Which of 9 gallium-doped crystals has a change in volume per atom of -1.283 %, within 0.100 %? To answer this, we calculate the change in volume per atom with MACE-MPA-0 in MACE 0.3.16, one candidate at a time. For each candidate, the distance to the site's neighbours is known from earlier calculations:

```json
[
  {"candidate": "AlCuRu", "crystal structure": "half-Heusler", "defect": "Ga-doped, cell of 24 atoms", "mean distance to neighbours (Å)": 2.453},
  {"candidate": "CuAg11Sn4", "crystal structure": "Fmm2", "defect": "Ga-doped, cell of 32 atoms", "mean distance to neighbours (Å)": 2.939},
  {"candidate": "Cu2HgSiS4", "crystal structure": "Pmn2_1", "defect": "Ga-doped, cell of 32 atoms", "mean distance to neighbours (Å)": 2.405},
  {"candidate": "Zn4BeTe4Se", "crystal structure": "R3m", "defect": "Ga-doped, cell of 30 atoms", "mean distance to neighbours (Å)": 2.671},
  {"candidate": "Si3N4", "crystal structure": "P31c", "defect": "Ga-doped, cell of 28 atoms", "mean distance to neighbours (Å)": 1.886},
  {"candidate": "ZrHfSi2O8", "crystal structure": "I-4m2", "defect": "Ga-doped, cell of 36 atoms", "mean distance to neighbours (Å)": 1.811},
  {"candidate": "Cu2ZnSnS4", "crystal structure": "I-42m", "defect": "Ga-doped, cell of 32 atoms", "mean distance to neighbours (Å)": 2.345},
  {"candidate": "La2Zr2O7", "crystal structure": "Fd-3m", "defect": "Ga-doped, cell of 44 atoms", "mean distance to neighbours (Å)": 2.060},
  {"candidate": "Mg5Zn3O8", "crystal structure": "C2/m", "defect": "Ga-doped, cell of 32 atoms", "mean distance to neighbours (Å)": 2.059}
]
```

Among gallium-doped crystals, earlier results show a general pattern: where the distance to the site's neighbours is larger, the change in volume per atom is mostly smaller. This helps guide the search.

We begin with Ga-doped Cu2ZnSnS4. Its change in volume per atom comes out as 0.273 %. This is above the target. A larger distance to the site's neighbours should help. Ga-doped CuAg11Sn4 has a distance to the site's neighbours of 2.939 Å, and its result is -1.228 %. This matches the target within the tolerance, so this crystal is the one we were looking for.